Setting the pressure to obtain a target Fermi velocity for Pt3Sn (Cu3Au type)

Our question concerns Pt3Sn (Cu3Au type): what pressure brings its Fermi velocity to 3.190 ×10⁵ m/s, give or take 0.006 ×10⁵ m/s? To find out, we run PBE calculations in Elk. The structures entering these calculations come from an earlier relaxation with r2SCAN. Keep in mind that runs are available only at 0, 2.5, 5 and 7.5 GPa, so the answer has to be one of these values.

As a starting point we take 0 GPa, and the result is 3.103 ×10⁵ m/s.
Run one took an extreme setting and fell short. Settings on one side are all that is left. Trying 5 GPa gives 3.186 ×10⁵ m/s.
This result is within the tolerance, which completes the search.